The question is which of 8 crystals that contain gold has a c-axis product of resistivity and mean free path of 7.4 ×10⁻¹⁶ Ω m², within 0.3 ×10⁻¹⁶ Ω m². The c-axis product of resistivity and mean free path is calculated for one candidate at a time with PBE in VASP 6.6.1. Earlier calculations provide volume per atom for all candidates, as summarised below.

```
candidate	structure	volume per atom (Å³)
NiAu	P4/mmm	14.4
CdAg2Au	P3m1	18.7
CoAu	P4/mmm	14.6
AgAuSn2	P-3m1	23.9
AuMo	CsCl type	16.9
AuPd	P4/mmm	16.5
LuAu2	I4/mmm	20.3
Ni3AuSn2	P-3m1	15.3
```

Since earlier results for crystals that contain gold show that a larger c-axis product of resistivity and mean free path is mostly found together with a larger volume per atom, the candidates were chosen accordingly. The first candidate is CdAg2Au, for which a c-axis product of resistivity and mean free path of 11.0 ×10⁻¹⁶ Ω m² is obtained. To bring the result down, Ni3AuSn2 was tried, having a smaller volume per atom of 15.3 Å³. It gives 13.7 ×10⁻¹⁶ Ω m². The rule of thumb fails for Ni3AuSn2, whose result is further from the target. This shows that volume per atom is not the whole story, and the search continues. As the result is above the target, NiAu was chosen next for its smaller volume per atom (14.4 Å³). This gives 6.6 ×10⁻¹⁶ Ω m². A straight line through the last two results puts the target at a volume per atom of about 14.5 Å³. Of the remaining candidates, CoAu comes nearest (14.6 Å³), and it gives 7.2 ×10⁻¹⁶ Ω m². The search therefore stops here, since this is the crystal that was sought.